This section follows a search among 15 crystals of three elements for a mean nearest-neighbour distance of 2.462 Å, within 0.030 Å, in which the candidates are calculated one at a time with r2SCAN+SOC in VASP.

The mean atomic mass is already known for every candidate and is listed in the table below.

| candidate | structure | mean atomic mass (u) |
|---|---|---|
| Nb2CuRu | P4/mmm | 87.6 |
| Sr3CdO4 | Pm-3m | 54.9 |
| HfPbO3 | cubic perovskite | 86.7 |
| SiSnC2 | P-4m2 | 42.7 |
| PbTiO3 | cubic perovskite | 60.6 |
| GaInO3 | R32 | 46.5 |
| In5Sb3As2 | I-4m2 | 108.9 |
| Si5GeSn4 | Cm | 68.8 |
| TiGeO3 | P4mm | 33.7 |
| CaTiO3 | P4mm | 27.2 |
| ZrMoN2 | P-6m2 | 53.8 |
| HfMoN2 | P-6m2 | 75.6 |
| SiGeSn2 | P-4m2 | 84.5 |
| GaInSe3 | R32 | 84.3 |
| Pb2SeS | P4/mmm | 131.4 |

The candidates are chosen with a rule drawn from earlier results for crystals of three elements, in which those with a higher mean atomic mass have mostly shown a larger mean nearest-neighbour distance. The search starts with Pb2SeS, and the result is 3.028 Å. Since the result exceeds the target, we turn to a lower mean atomic mass and take GaInSe3, with 84.3 u, which gives 2.623 Å. On a linear estimate from the last two results, the target corresponds to a mean atomic mass of roughly 65.6 u. The closest remaining candidate is Si5GeSn4, at 68.8 u, which yields 2.479 Å. This is the crystal that was sought, and the search ends here.